# Setting the biaxial strain in the (001) plane to get the target mean nearest-neighbour distance for BaCeNCl3 (Ima2)

To see where the mean nearest-neighbour distance of BaCeNCl3 (Ima2) comes to 2.7014 Å within 0.0010 Å, I varied the biaxial strain in the (001) plane and calculated each case with PET-OMat-S in UPET. The settings available to me are 0, +1.2, +2.4 and +3.6 %, and nothing in between.

The first calculation was at 0 %. It came out at 2.6767 Å. The last result was too low, and since stretching a crystal usually moves its atoms apart, +2.4 % was the sensible next setting. That run gave 2.6893 Å.

The direction was right but the step too small, so the next run was at +3.6 %, which gave 2.7021 Å. This is close enough to 2.7014 Å, and the search ended with that run. Exactly 2.7014 Å should be reached near +3.53 %, interpolating between the results.